# Adjusting biaxial strain in the (0001) plane to reach a set strain normal to the plane for ZnO (wurtzite)

For ZnO (wurtzite), the biaxial strain in the (0001) plane giving a strain normal to the plane of 0.801 % within 0.200 % is sought by calculation (PBEsol, GPAW 26.7.0). Only the following settings are open for runs: -1.5, -0.75, +0.75 and +1.5 %.

Run 1, at +1.5 %, gives −1.562 %. Current value: too low. Since a crystal that is stretched in a plane usually gets thinner across it, the next setting is +0.75 %. Result: −0.770 %. A linear estimate gives about −0.74 %. Run at −0.75 %, nearest possible: 0.755 %. That meets the target 0.801 % within tolerance. Search stopped after three runs.